The aim is to find the biaxial strain in its plane at which ZrSn3S8 (single layer) has a minimum direct gap of 1.088 eV, within 0.010 eV. The runs were made with PBEsol in FLEUR MaX-R8.1. The calculations start from structures that had been relaxed beforehand with r2SCAN. For this question the available settings are -2.4, -1.2, 0, +1.2 and +2.4 %. No other values can be computed.

Starting at 0 %, the calculation gives 1.153 eV.

The value is too high, but one run alone does not show the direction. A run at +1.2 % follows and gives 1.086 eV. This meets the target of 1.088 eV within the tolerance, and no further runs are needed.